The task is to identify which of 8 crystals of space group P3m1 that contain selenium has a maximum atomic spin moment of 1.85 μB, within 0.05 μB. The maximum atomic spin moment is calculated with PBE in CP2K 2026.2, one candidate at a time. The geometries were taken from an earlier relaxation with rev-vdW-DF2.

The candidates and their density of states near the Fermi level, as known from earlier calculations, are given in the table below.

| candidate | DOS within 0.2 eV of the Fermi level (states/eV per atom) |
|---|---|
| PdReSe2S2 | 0.95 |
| VMoSe3S | 0.16 |
| ZrVSnSe6 | 0.37 |
| VSnTe3Se | 0.42 |
| ReSnSe4 | 0.49 |
| ReMoSeS3 | 0.48 |
| HfVSnSe6 | 0.34 |
| TiVSnSe6 | 0.38 |

Earlier results for crystals of space group P3m1 that contain selenium show that those with a higher density of states near the Fermi level mostly have a smaller maximum atomic spin moment. This guides the choice of candidates.

The first candidate is PdReSe2S2, with a calculated maximum atomic spin moment of 0.00 μB.

Since the result is too low, the search moves to a lower density of states near the Fermi level. The candidate HfVSnSe6, whose density of states near the Fermi level is 0.34 states/eV per atom, gives 1.82 μB.

This crystal therefore meets the target of 1.85 μB, and the search concludes after two runs.